To pin down the biaxial strain in the (0001) plane at which VN (wurtzite) had a density of 4.948 g/cm³, within 0.004 g/cm³, a series of PBE runs was made in Quantum ESPRESSO. Only a fixed set of settings was available for the simulations: 0, +0.5, +1 and +1.5 %.

A first calculation at 0 % yielded 5.037 g/cm³. The value so far was too high. Since stretching a crystal usually lowers its density, the next run used +1 %, which gave 4.979 g/cm³. The last two runs, joined by a straight line, pointed to roughly +1.53 %. At +1.5 %, the closest setting on offer, the result was 4.951 g/cm³. This matched 4.948 g/cm³ closely enough, and the search was complete.

The table that follows records all the runs in the order they took place.

```
strain (%)  density (g/cm³)
0                     5.037
1                     4.979
1.5                   4.951
```